## Selecting a crystal with a set volume per atom from crystals of space group Amm2

Which of 10 crystals of space group Amm2 has a volume per atom of 25.471 Å³, within 0.400 Å³? Candidates are calculated one at a time with PBE+D3(BJ) in VASP. The mean atomic mass is available for all candidates beforehand:

\begin{tabular}{lr}
\hline
candidate & mean atomic mass (u) \\
\hline
CdSn3O4 & 66.57 \\
AlB2P3 & 23.59 \\
Ru2BrCl5 & 57.41 \\
AlB2As3 & 45.56 \\
MgCd3Se2S2 & 72.95 \\
LaYTe6 & 124.18 \\
AlB5As6 & 44.21 \\
GaIn3As2P2 & 78.25 \\
Ru2Br5Cl & 79.64 \\
AlB2N3 & 15.10 \\
\hline
\end{tabular}

Earlier results for crystals of space group Amm2 indicate that those with a higher mean atomic mass mostly have a larger volume per atom, and the search uses this.

The first candidate is AlB2N3, with a volume per atom of 10.881 Å³.

Next, with a higher mean atomic mass: Ru2Br5Cl (79.64 u), giving 25.389 Å³.

The crystal therefore meets the target 25.471 Å³, which completes the search.